The target is a minimum direct gap of 0.96 eV for Sc2Te2Se (single layer), within 0.01 eV. The corresponding strain along the line at right angles to a shortest lattice vector under uniaxial stress is located by a sequence of PBEsol calculations in VASP. The calculations were performed on structures relaxed beforehand with PBE. Runs can be performed at 0, +1, +2 and +3 % and at no other settings.

The initial run is made at 0 % and yields 1.09 eV. The search began at an extreme of the available settings. The value obtained there was too high, which leaves only settings on one side. Of these, +1 % is taken next and gives 1.05 eV. Linear estimation from the last two results places the target near +3.2 %. The closest setting available is +3 %, where the value is 0.97 eV. With 0.97 eV at +3 %, the target of 0.96 eV is met, after three runs.